## Tuning the mean nearest-neighbour distance of TiTe2 (CdI2 type) by pressure

The question is which pressure brings the mean nearest-neighbour distance of TiTe2 (CdI2 type) to 2.7144 Å, within 0.0020 Å. Each run uses PBE+D3(BJ) in VASP. Runs can be made at 0, 1, 2 and 4 GPa and at no other settings.

At 0 GPa, the result is 2.7476 Å. It is known that pressure usually brings the atoms closer together. With the current value too high, the next setting is 1 GPa, giving 2.7381 Å. On a straight line through the last two points, the target lies at about 3.5 GPa. A run at the nearest setting, 4 GPa, gives 2.7133 Å. This is within tolerance of the target, 2.7144 Å, and the search ends after three runs.